Target: a shear modulus of 14 GPa, within 1 GPa. Candidates: 12 crystals that contain arsenic. Method: MACE-MPA-0 in MACE, one candidate at a time.

Below is the mean nearest-neighbour distance for each candidate. These values come from earlier calculations.

<table>
<tr><th>candidate</th><th>structure</th><th>mean nearest-neighbour distance (Å)</th></tr>
<tr><td>NaAs</td><td>P4/mmm</td><td>2.9982</td></tr>
<tr><td>VMoGe3As</td><td>Cm</td><td>2.6579</td></tr>
<tr><td>Al3Ga2As3P2</td><td>Cm</td><td>2.4098</td></tr>
<tr><td>ZnBeSn2As4</td><td>I-42m</td><td>2.4049</td></tr>
<tr><td>Al3In2Sb4As</td><td>Imm2</td><td>2.6735</td></tr>
<tr><td>Al4SbAs3</td><td>P-43m</td><td>2.5075</td></tr>
<tr><td>In3AsP2</td><td>P3m1</td><td>2.5975</td></tr>
<tr><td>Ga6BiSbAs4</td><td>Pmn2_1</td><td>2.5406</td></tr>
<tr><td>Al6Sb5As</td><td>Cm</td><td>2.6165</td></tr>
<tr><td>Na5Sr2As3</td><td>I4/mmm</td><td>3.1128</td></tr>
<tr><td>Al2In3BiAs4</td><td>R3m</td><td>2.6047</td></tr>
<tr><td>Li5MoAs2N</td><td>P4/mmm</td><td>2.2263</td></tr>
</table>

For crystals that contain arsenic, earlier results link the two properties. Those with a larger mean nearest-neighbour distance mostly have a lower shear modulus. The next candidate is chosen on this basis.

First candidate: Al3In2Sb4As. Result: 22 GPa.

The result is above the target. Next is NaAs, whose mean nearest-neighbour distance is larger, at 2.9982 Å. It gives 22 GPa.

Above the target, so we move to a larger mean nearest-neighbour distance. Na5Sr2As3 has 3.1128 Å and gives 14 GPa.

This is the crystal the search looked for.